## The formation energy across crystals that contain sodium: a search for a set value

The task is to find which of 14 crystals that contain sodium has a formation energy of −1.53 eV/atom, within 0.09 eV/atom. The formation energy is calculated for one candidate at a time with PBEsol in Quantum ESPRESSO.

For each candidate, the volume per atom from earlier calculations is given in the following table.

\begin{tabular}{lr}
\hline
candidate & volume per atom (Å³) \\
\hline
Na2LiScF6 (Fm-3m) & 12.3 \\
NaLiFe2F6 (Amm2) & 10.7 \\
Na3Li5O4 (P-43m) & 10.5 \\
NaNbO3 (R3c) & 12.0 \\
NaLiVBiO6 (R3) & 11.9 \\
CsNaSe (half-Heusler) & 38.7 \\
NaLiGa2Te4 (P-42c) & 31.3 \\
Na2NbOsO6 (R-3) & 11.6 \\
NaLi3S2 (Pn-3m) & 17.5 \\
Na3LiBr4 (P-43m) & 32.0 \\
Na3LiH4 (Pm-3m) & 12.5 \\
NaAgHgO2 (I4mm) & 15.3 \\
NaMoO3 (R-3c) & 11.4 \\
Na2Zn2TeC (Pmm2) & 20.7 \\
\hline
\end{tabular}

For crystals that contain sodium, earlier results indicate that the formation energy is mostly higher where the volume per atom is larger. This trend is used to select the next candidate.

The first calculation, for NaLiGa2Te4, gives −0.52 eV/atom.

As the result lies above the target, Na2Zn2TeC is chosen next for its smaller volume per atom of 20.7 Å³. It yields 0.10 eV/atom.

Contrary to expectation from the volume per atom, the result for Na2Zn2TeC is further from the target. The search proceeds with the remaining candidates. Since the value exceeds the target, the search moves to a smaller volume per atom and takes Na3Li5O4 (10.5 Å³). Its result is −1.50 eV/atom.

With this result the target of −1.53 eV/atom is met within the tolerance, and the search among the crystals ends here.